### Screening crystals of space group Pmmm that contain rhodium by formation energy

The task was to find, among 13 crystals of space group Pmmm that contain rhodium, one whose formation energy was -0.239 eV/atom within 0.030 eV/atom. Candidates were calculated one at a time with MACE-MPA-0 in MACE 0.3.16.

The volume per atom of each candidate was known from earlier calculations:

\begin{tabular}{lr}
\hline
candidate & volume per atom (Å³) \\
\hline
CrFeRh2 & 13.230 \\
AlFePdRh & 13.981 \\
AlCo2Rh & 12.351 \\
AlCuRh & 16.163 \\
NbCoAgRh & 14.791 \\
Al6CoRh3Ru2 & 13.245 \\
Pt2RhIrO8 & 11.182 \\
Lu2CoRhC2 & 14.896 \\
Al7Rh & 15.503 \\
InFe3Rh4 & 14.624 \\
PtRhO4 & 11.142 \\
AlFePtRh & 14.045 \\
Al6Cu5Rh & 13.214 \\
\hline
\end{tabular}

In earlier results for crystals of space group Pmmm that contain rhodium, the formation energy was mostly higher when the volume per atom was larger. The candidates were chosen with this in mind.

For the first candidate, AlFePtRh, the formation energy came out as -0.589 eV/atom. This was too low, so the next candidate had a larger volume per atom: Al7Rh, at 15.503 Å³. It gave -0.249 eV/atom. This crystal was the one sought, which ended the search.